At what pressure does the density of TaNbO4 (Pmn2_1) reach 8.01 g/cm³, within 0.04 g/cm³? Calculations with PBEsol in VASP 6.6.1 answer this. The available settings are 0, 5, 10 and 20 GPa. No others can be computed.

We start at 10 GPa and get 8.29 g/cm³. The result is too high, and pressure raises the density. So 5 GPa is the next setting. It yields 8.15 g/cm³.

A straight line through the last two results points to 0.0 GPa. The nearest setting we can use is 0 GPa. It gives 7.99 g/cm³. This is within the tolerance. The search ends.

The following table gathers the runs above in the order made.

<table>
<tr><th>pressure (GPa)</th><th>density (g/cm³)</th></tr>
<tr><td>10</td><td>8.29</td></tr>
<tr><td>5</td><td>8.15</td></tr>
<tr><td>0</td><td>7.99</td></tr>
</table>